Using VASP with PBEsol, I determine which of 13 films with (110) faces has an electron affinity of 4.3 eV, to within 0.1 eV, by calculating one candidate after another.

Before starting, I collect the known band gap of each candidate from earlier calculations in a table.

```
candidate      crystal structure                     film  band gap (eV)
SnC(110)             zinc blende         10.7 Å, H-capped            1.7
ZnTe(110)            zinc blende                   12.9 Å            1.7
InAs(110)            zinc blende                    4.3 Å            1.5
MgSe(110)            zinc blende                   10.5 Å            2.7
Sc3Al2N5(110)             I4/mmm                    4.3 Å            1.2
ScAlN2(110)               P4/mmm                   10.7 Å            1.2
Li4PC2N3(110)               Amm2                    8.0 Å            3.0
Ti2N2O(110)               Cmc2_1                   20.5 Å            2.1
Ga2InAs3(110)             Cmc2_1                    8.0 Å            1.3
Cd3TeSe2(110)             Cmc2_1                    4.3 Å            2.2
AlSb(110)                      –   9 Å, Sb at the surface            0.6
Ba3Pb2S5(110)                  –  11 Å, Pb at the surface            0.6
AlCuTe2(110)               I-42d                    8.5 Å            0.8
```

Guide for the search: among films with (110) faces, earlier results show that a larger band gap mostly comes with a smaller electron affinity.

I begin with MgSe(110) and obtain an electron affinity of 3.5 eV. Since the result falls short of the target, I choose Ti2N2O(110), with a smaller band gap of 2.1 eV. It yields 2.6 eV. For Ti2N2O(110), the value went the wrong way, contrary to the rule of thumb, so the band gap does not decide everything. I go on. Since the result falls short of the target, I choose AlSb(110), with a smaller band gap of 0.6 eV. It yields 4.2 eV. The result is close enough to 4.3 eV, so this crystal is my answer.